The question was at which biaxial strain in the (0001) plane the maximum zone-centre phonon frequency without LO shift of WMoSe4 (P-6m2) would come to 345.20 cm⁻¹, with a tolerance of 0.50 cm⁻¹. Calculations with PBE+D3(BJ) in VASP were used to answer it. Calculations were possible only at -1.2, 0, +1.2 and +2.4 %, so the search was restricted to these settings.

The search began with a run at 0 % and a result of 348.60 cm⁻¹.
This came out too high, but one run alone did not show the direction, so a second run followed at -1.2 %, giving 351.55 cm⁻¹.
From the last two runs, a linear estimate placed the target near +1.4 %. We used the closest available setting, +1.2 %, and obtained 345.23 cm⁻¹.
The value fell within the tolerance around the target of 345.20 cm⁻¹, which ended the search.